Runs with GFN1-xTB in tblite are used to determine the biaxial strain in the (010) plane at which Si2Ge7Sn3 (Cm) has a mean nearest-neighbour distance of 2.497 Å, within 0.002 Å. Results can only be obtained for -2, -1, 0, +1 and +2 %.

The search begins at 0 %, which gives 2.506 Å. At this stage the result is too high. It is known that stretching a crystal usually moves its atoms apart, so the search moved to -2 %, which gave 2.486 Å. A linear estimate from the last two runs puts the target at roughly -0.9 %. The closest setting available is -1 %, and it gives 2.496 Å. As this is within the tolerance around the target, the search ends.

Each calculation mentioned above appears in the following table, ordered as it was run.

| strain (%) | mean nearest-neighbour distance (Å) |
|---|---|
| 0 | 2.506 |
| -2 | 2.486 |
| -1 | 2.496 |